# Looking through crystals of two elements for a suitable Drude plasma energy

There are 11 crystals of two elements to choose from, and the one wanted has a Drude plasma energy of 6.974 eV, to within 0.100 eV. Its Drude plasma energy is found by calculations with PBE in SIESTA, done for one candidate after another. A separate method, PBEsol, was used to relax the crystal structures before these calculations were made. Earlier calculations give the Fermi velocity for every candidate, as shown in the following table.

```json
[
  {"candidate": "SrHg", "structure": "CsCl type", "mean Fermi velocity (×10⁵ m/s)": 6.458},
  {"candidate": "WMo", "structure": "CsCl type", "mean Fermi velocity (×10⁵ m/s)": 6.483},
  {"candidate": "NiRu", "structure": "R-3m", "mean Fermi velocity (×10⁵ m/s)": 3.683},
  {"candidate": "ScS", "structure": "rock salt", "mean Fermi velocity (×10⁵ m/s)": 7.612},
  {"candidate": "MoC", "structure": "WC type", "mean Fermi velocity (×10⁵ m/s)": 5.760},
  {"candidate": "LiZn", "structure": "Fd-3m", "mean Fermi velocity (×10⁵ m/s)": 10.301},
  {"candidate": "CuRh", "structure": "P3m1", "mean Fermi velocity (×10⁵ m/s)": 3.412},
  {"candidate": "Ti2C", "structure": "R-3m", "mean Fermi velocity (×10⁵ m/s)": 2.979},
  {"candidate": "NaHg2", "structure": "P6/mmm", "mean Fermi velocity (×10⁵ m/s)": 9.794},
  {"candidate": "AlCu", "structure": "P3m1", "mean Fermi velocity (×10⁵ m/s)": 7.759},
  {"candidate": "LuHg", "structure": "CsCl type", "mean Fermi velocity (×10⁵ m/s)": 5.075}
]
```

Among crystals of two elements, a higher Fermi velocity has mostly been found together with a higher Drude plasma energy in earlier results, so this helped decide which candidate to try next. The first calculation is for LuHg and gives 5.077 eV. Since the result is below the target, a crystal with a higher Fermi velocity is chosen next. This is ScS, whose Fermi velocity is 7.612 ×10⁵ m/s, and it gives 6.840 eV. A linear estimate points to a Fermi velocity of about 7.805 ×10⁵ m/s. Among the remaining crystals, AlCu is closest (7.759 ×10⁵ m/s). For it, 6.939 eV is found. With this value inside the tolerance, this crystal is the one that was looked for.